## Finding the pressure that gives Si4Sn3C (Pm) the right volume per atom

The aim here is to find the pressure at which the volume per atom of Si4Sn3C (Pm) reaches 22.229 Å³, within 0.030 Å³. Calculations with SevenNet-0 in SevenNet provide the answer. Runs are available at 0, 0.5, 1 and 2 GPa and at no other settings.

Starting at 0 GPa, the calculation returns 22.382 Å³. It is known that pressure lowers the volume per atom. Since the value found so far is too high, the search shifts accordingly to 0.5 GPa, where the result is 22.209 Å³. This is within the tolerance of the target value, so no further runs are needed.